Screening crystals of two elements by band gap

The target is a band gap of 3.0 eV, with a tolerance of 0.2 eV, among 9 crystals of two elements. Each candidate is calculated separately with B3LYP in VASP. The crystal structures were relaxed with rev-vdW-DF2 beforehand, and these calculations use those geometries.

The table below gives the known mean atomic mass of each candidate.

\begin{tabular}{lrr}
\hline
candidate & structure & mean atomic mass (u) \\
\hline
SnSe & Pnma & 98.8 \\
BN & P6\_3/mmc & 12.4 \\
HgCl & I4/mmm & 118.0 \\
LiCl & I4/mmm & 21.2 \\
BN & P-6m2 & 12.4 \\
HgS & P3\_221 & 116.3 \\
ZnS & P6\_222 & 48.7 \\
GaN & P-6m2 & 41.9 \\
CdS & P3\_221 & 72.2 \\
\hline
\end{tabular}

For crystals of two elements, earlier results link a higher mean atomic mass to a smaller band gap in most cases. This is used to pick the next candidate.

For HgS, the first candidate, the result is 2.5 eV.

The last result lies below the target. Going to a lower mean atomic mass, the choice is SnSe with 98.8 u, giving 1.6 eV.

Against the rule of thumb, SnSe took the value further from the target. Clearly the mean atomic mass does not decide everything, and the search continues. To bring the value up, the next candidate has a lower mean atomic mass: CdS (72.2 u). The result is 2.3 eV.

Linearly, the last two results point to a mean atomic mass near 45.6 u. The next candidate is ZnS, whose mean atomic mass of 48.7 u is nearest, and it gives 3.0 eV.

That is within the tolerance, so this crystal is the one being looked for.